We seek the strain along [11-20] under uniaxial stress at which ZrB2 (P6/mmm) has a density of 6.221 g/cm³, to within 0.007 g/cm³. The answer comes from PBEsol calculations run in the unnamed code. Runs can be carried out at -0.8, 0, +0.8 and +1.6 %, and at no other setting.

At +0.8 %, the first calculation gives 6.165 g/cm³. The value so far is too low. It is known that stretching a crystal usually lowers its density. The next run therefore uses −0.8 %, which gives 6.234 g/cm³.

With the target between the values at −0.8 % and +0.8 %, the search moves to 0 %. This run gives 6.199 g/cm³. No available setting meets the target of 6.221 g/cm³. The results for −0.8 % and 0 % lie on either side of it. −0.8 % comes closest, at 6.234 g/cm³. Linear interpolation places the target near −0.50 %.